### Adjusting the strain along [100] under uniaxial stress to set the uniaxial stress of SrCaZn5Ni5 (Cmm2)

This section asks which strain along [100] under uniaxial stress gives SrCaZn5Ni5 (Cmm2) a uniaxial stress of -1.8 GPa, within 0.3 GPa. Each run is a TPSS calculation in VASP. We can run calculations at -3, -1.5, +1.5 and +3 %, and at no other settings.

We start at -3 %, which gives -3.5 GPa. So far the value is too low. Since more stretching needs more tensile stress, the next run moves to the side that this points to, with +1.5 %, and gives 1.7 GPa. From a linear estimate based on the last two runs, the target lies at about -1.5 %. Running at -1.5 %, the nearest available setting, yields -1.9 GPa. Since this lies within the tolerance, no further runs are needed.